**Searching among crystals of space group C2/c for a target volume per atom**

The question in this part is which of 12 crystals of space group C2/c has a volume per atom of 15.480 Å³, within 0.600 Å³, where the volume per atom is calculated for one candidate at a time with MACE-MPA-0 in MACE.

For each candidate, the mean atomic mass is already known, as shown in the table below.

| candidate | mean atomic mass (u) |
|---|---|
| Li2PdO2 | 30 |
| GeSnO3 | 48 |
| HfTi2N3 | 53 |
| CaAg2O2 | 58 |
| NbAg3O4 | 60 |
| NaMgAlSe3 | 52 |
| Sc2GeO5 | 30 |
| SiSn | 73 |
| Co2NiSi6 | 38 |
| NaGaSi2O6 | 24 |
| Zn3As2O8 | 36 |
| AlGa2N3 | 35 |

For crystals of space group C2/c, earlier results indicate that a higher mean atomic mass usually goes together with a larger volume per atom. This helped in deciding which candidate to try.

1. The search begins with Co2NiSi6, for which the calculation gives 13.076 Å³.
2. The result is too low, which points to a higher mean atomic mass. The next candidate is therefore GeSnO3, with a mean atomic mass of 48 u, and it gives 15.530 Å³.

This meets the target: GeSnO3 gives 15.530 Å³, after two runs in total.